Candidates come from a set of 10 crystals of space group P3m1, and PBEsol calculations in VASP give the minimum direct gap of each in turn until one reaches 0.81 eV, within 0.07 eV.

Earlier calculations give the formation energy of each candidate, as listed below.

```
candidate,formation energy (eV/atom)
LiCuIBr,-0.9384
CdPbTeS,-0.3060
ZnS,-0.8145
AlGa5N6,-0.7722
GaBSbP,-0.0155
MgCd2Te2Se,-0.6019
LaY2ScO6,-3.5284
MgZn8CdSe10,-0.6940
Zn5PbTe5Se,-0.3545
MgCd3Te2Se2,-0.5635
```

The choice follows a trend in earlier results for crystals of space group P3m1: where the formation energy is higher, the minimum direct gap is mostly smaller. The first candidate is MgZn8CdSe10, with a minimum direct gap of 0.93 eV. Since the value is too high, the next choice is MgCd2Te2Se, with a higher formation energy of −0.6019 eV/atom. The calculation returns 0.83 eV. This crystal is the one the search looks for, so the search ends here.